Screening crystals of space group Immm for a chosen formation energy

Calculations with r2SCAN in VASP 6.6.1 were run on 8 crystals of space group Immm, one at a time, to find one whose formation energy reached -2.68 eV/atom within 0.10 eV/atom. For each candidate the mean nearest-neighbour distance had been calculated before. The table gives these values.

```
candidate  mean nearest-neighbour distance (Å)
Pt2Mo                                     2.73
Sr3Mn2O5                                  2.13
Zr3SiO8                                   1.92
ZrGe3O8                                   1.91
HfSi2SnO8                                 1.84
Ag2Mo                                     2.67
VNi2                                      2.50
MoPb3O8                                   2.03
```

Among crystals of space group Immm, a larger mean nearest-neighbour distance had mostly gone with a higher formation energy in earlier results. The search was steered by this.

The first crystal calculated was ZrGe3O8, with a result of -2.24 eV/atom. Too high, so a crystal with a smaller mean nearest-neighbour distance was taken next: HfSi2SnO8 (mean nearest-neighbour distance 1.84 Å). It gave -2.74 eV/atom. The value fell within the tolerance, so the search ended with this crystal.